Finding the shear strain between [001] and [100] that gives FeCoNi2 (Pmm2) a chosen mean nearest-neighbour distance

The aim is to find the shear strain between [001] and [100] at which FeCoNi2 (Pmm2) has a mean nearest-neighbour distance of 2.4874 Å, to within 0.0010 Å. Each trial setting is calculated with EAM using LAMMPS 22 Jul 2025. Runs are available at 0, +0.75, +1.5 and +2.25 % and at no other settings.

Starting at 0 %, we get a result of 2.5057 Å. With the first run at a limit of the range and its value too high, the remaining choices all lie on one side. The run at +1.5 % yields 2.4873 Å. This is within the tolerance, so the search is complete. Interpolation between the runs puts the setting for 2.4874 Å itself at about +1.492 %.